Calculations with PW91 in VASP are used to find the thickness of a film with (100) faces at which SnO2 (rutile) has a minimum direct gap of 1.86 eV, to within 0.02 eV. All calculations were performed on structures relaxed with PBEsol. Calculations are available for 4.8, 7.2, 9.5 and 11.9 Å only.

Starting at 4.8 Å, a value of 2.02 eV is obtained. The first run was made at the extreme setting and gave a value that is too high, so only settings on one side remain. The next run, at 7.2 Å, gives 1.85 eV. With this, the tolerance is satisfied. In total, two runs were made.